Among 11 films with (010) faces, I looked for one with an electron affinity of 3.11 eV, within 0.07 eV. I calculated the electron affinity with LDA in CP2K, one candidate at a time. All structures come from an earlier relaxation with PBE, and I used them as they were.

The table below lists the band gap of each candidate, taken from earlier calculations.

```
candidate        crystal structure    film  band gap (eV)
LaYO3(010)                  P2_1/m   3.8 Å           3.13
MgCd3O4(010)                    Cm   8.9 Å           0.85
GaCuSeS(010)                    Cc   3.9 Å           1.91
AlGaInBSb4(010)                 Cm  10.7 Å           0.61
In2Te2S(010)                    Cm   8.5 Å           1.15
La2MgTiO6(010)              P2_1/c  11.3 Å           2.89
TiSnPb2O6(010)                Amm2  16.0 Å           1.92
AlGa2P3(010)                  Imm2  17.5 Å           1.02
AlTlAsP(010)                    Pm  14.6 Å           0.64
LaBO3(010)                  P2_1/m  10.3 Å           3.82
GaIn3Sb4(010)                   Cm   9.3 Å           0.60
```

Among films with (010) faces, the earlier calculations mostly pair a larger band gap with a smaller electron affinity. I applied this rule only to films with (010) faces when choosing the next candidate.

For the first candidate, AlGa2P3(010), I obtained 4.59 eV. That is too high, so I moved to a crystal with a larger band gap: La2MgTiO6(010), at 2.89 eV. It gave 3.14 eV. That matches the target of 3.11 eV within the tolerance, which makes this crystal the one sought. The search took two runs.